The aim is to identify which of 8 crystals of space group Pm has a band gap of 0.643 eV, within 0.070 eV. The band gap is calculated for one candidate at a time with BLYP in SIESTA. The geometries were taken from an earlier relaxation with PBEsol.

The mean atomic mass is known for all candidates, as shown in the table.

| candidate | mean atomic mass (u) |
|---|---|
| SiSn | 73 |
| Ni2PdPtGe4 | 89 |
| SiGe | 50 |
| Na8Tl2Br2Cl3F5 | 48 |
| Ni5Pt3Si5Ge3 | 77 |
| Al2Ga4SbP2N3 | 47 |
| K2TaNbO6 | 45 |
| Na2TaNbO6 | 42 |

Earlier results for crystals of space group Pm show that those with a higher mean atomic mass mostly have a smaller band gap. This is used to guide the choice of candidates.

A first calculation for Al2Ga4SbP2N3 gave a band gap of 0.000 eV.

Being below the target, the result points to a lower mean atomic mass. For Na2TaNbO6 (mean atomic mass 42 u), the calculation gave 2.027 eV.

A straight line through the last two results put the target at a mean atomic mass of about 45 u. Of the remaining candidates, K2TaNbO6 came nearest (45 u) and gave 1.864 eV.

The search was ended without a match. On the basis of the results so far and the rule that guided the search, the wanted crystal is expected to have a mean atomic mass between 45 u and 47 u, but none of the untried candidates falls in that range. The closest result was obtained for Al2Ga4SbP2N3, at 0.000 eV.